**Worked exercise: screening crystals that contain magnesium for a given Young's modulus**

Out of 10 crystals that contain magnesium, the aim was to find one with a Young's modulus of 47.94 GPa, allowing 2.00 GPa. Candidates were calculated one after another with SevenNet-l3i5 in SevenNet 0.13.0. The table below lists the volume per atom of each candidate, taken from earlier calculations.

<table>
<tr><th>candidate</th><th>volume per atom (Å³)</th></tr>
<tr><td>MgZnPd (Imma)</td><td>16.7</td></tr>
<tr><td>CaMg4PbS6O24 (P-3)</td><td>13.3</td></tr>
<tr><td>MgCdPb2N4 (I-4)</td><td>16.6</td></tr>
<tr><td>MgZrAlRu (F-43m)</td><td>17.3</td></tr>
<tr><td>Mg5TeSe2S2 (Imm2)</td><td>26.5</td></tr>
<tr><td>Mg4SiSnO8 (P3m1)</td><td>11.7</td></tr>
<tr><td>Mg2GaInO5 (P6_3/mmc)</td><td>12.2</td></tr>
<tr><td>Mg4AsBr5 (P-62m)</td><td>29.6</td></tr>
<tr><td>MgZn7Te8 (Pm)</td><td>30.3</td></tr>
<tr><td>MgZnPI (Pm)</td><td>28.2</td></tr>
</table>

The choice was guided by earlier results for crystals that contain magnesium: among them, a larger volume per atom mostly came with a lower Young's modulus.

Starting with MgZnPI, we found a Young's modulus of 32.52 GPa.

The value lay below the target, so the search moved to a smaller volume per atom. For Mg5TeSe2S2, with 26.5 Å³, the calculation gave 46.65 GPa.

This crystal met the target within the tolerance, and the search ended after two runs.